We have 10 films that contain oxygen and want one whose ionisation energy is 8.65 eV, give or take 0.20 eV. We calculate the ionisation energy for one candidate after another with PBE+D3 in VASP. We don't relax the structures in these runs. That step uses PBEsol, a different method, and happens first.

Earlier calculations tell us the band gap of all the candidates. Let us write them down.

| candidate | crystal structure | film | band gap (eV) |
|---|---|---|---|
| Ba2PbO4(001) | I4/mmm | 19.9 Å | 1.448 |
| Cu2O(111) | Pn-3m | 4.9 Å | 0.759 |
| SiGeO4(110) | I4_1md | 4.3 Å | 3.125 |
| SiO2(010) | Cc | 4.4 Å | 5.413 |
| Zn3CdO4(11-20) | P3m1 | 8.2 Å | 0.999 |
| GaPO4(110) | C222_1 | 9.9 Å | 3.963 |
| Sr2Cd3O5(001) | – | 12 Å, Sr at the surface | 0.681 |
| GaInO3(0001) | R-3 | 18.8 Å | 1.752 |
| Al2O3(100) | C2/m | 11.5 Å | 4.360 |
| CdSO4(100) | Pmn2_1 | 6.5 Å | 3.094 |

If we look at earlier results for films that contain oxygen, a larger band gap mostly comes with a higher ionisation energy. We choose the next candidate with that in mind.

We begin with Zn3CdO4(11-20) and get 5.85 eV. Since we're below the target, we try SiGeO4(110), with its larger band gap of 3.125 eV. It gives 8.67 eV. This crystal meets 8.65 eV, and we need to look no further.